**Searching crystals of the Cu3Au type for a given maximum zone-centre phonon frequency without LO shift**

Among 9 crystals of the Cu3Au type, which one has a maximum zone-centre phonon frequency without LO shift of 276 cm⁻¹, within 4 cm⁻¹? I find out with MEAM calculations in LAMMPS 22 Jul 2025, one crystal at a time. The table below lists the bulk modulus of each candidate, taken from earlier calculations.

| candidate | bulk modulus (GPa) |
|---|---|
| TiNi3 | 167 |
| MnNi3 | 175 |
| Al3Co | 117 |
| Ni3Pd | 187 |
| Ni3Pt | 207 |
| CoCu3 | 152 |
| FeNi3 | 184 |
| CoNi3 | 196 |
| NiPt3 | 263 |

For crystals of the Cu3Au type, a higher bulk modulus has mostly gone with a lower maximum zone-centre phonon frequency without LO shift in earlier results, and this guides my choice.

The first candidate is Al3Co, and its maximum zone-centre phonon frequency without LO shift comes out as 400 cm⁻¹. I need a lower value, so I go to a crystal with a higher bulk modulus. For Ni3Pt, with 207 GPa, I get 277 cm⁻¹. That fits 276 cm⁻¹ within the tolerance, and the search ends after two runs.